Finding a chosen density of states near the Fermi level among crystals of space group Fmmm

Here the question is which of 8 crystals of space group Fmmm gives a density of states near the Fermi level of 0.36 states/eV per atom. A deviation of 0.02 states/eV per atom is allowed. The density of states near the Fermi level is calculated candidate by candidate, using r2SCAN in GPAW. Each candidate's volume per atom comes from an earlier calculation. The table gathers these values.

| candidate | volume per atom (Å³) |
|---|---|
| Sc2PCl | 20.3 |
| FePtB | 11.1 |
| Ti4Si3Ge | 14.8 |
| GeSn | 23.3 |
| Al2TeS | 25.7 |
| ScNbSi | 17.6 |
| FeCoB | 8.9 |
| Pb2TeS | 29.0 |

Among crystals of space group Fmmm, a larger volume per atom mostly goes with a lower density of states near the Fermi level. Earlier results show this. We use it to pick the next candidate.

1. The first candidate is Sc2PCl. Its density of states near the Fermi level comes out at 0.69 states/eV per atom.
2. The value is too high. The next crystal, Pb2TeS, has a larger volume per atom: 29.0 Å³. It gives 0.16 states/eV per atom.
3. Draw a straight line through the last two results. It reaches the target near a volume per atom of 25.7 Å³. The closest remaining candidate is Al2TeS, with 25.7 Å³. Its result is 0.10 states/eV per atom.
4. Against the rule of thumb, Al2TeS moved the result away from the target. The volume per atom is not the only factor. The search continues. Since we fell short, the next choice is GeSn, with a smaller volume per atom of 23.3 Å³. Its result is 0.34 states/eV per atom.

This crystal meets the target of 0.36 states/eV per atom. The search is complete.